Goal: the biaxial strain in the (001) plane where MgZnO2 (P-4m2)'s strain normal to the plane comes to 1.65 %, within 0.30 %. Calculations are done with PBE in VASP. Runs are possible only at -2, -1, +1 and +2 %.

At -2 %, the first run gives 2.92 %. So far the value is too high. Since a crystal that is stretched in a plane usually gets thinner across it, we move to -1 %. The result is 1.49 %. This meets the target 1.65 %. No further runs are needed. By interpolation, the exact value of 1.65 % lies at about -1.11 %.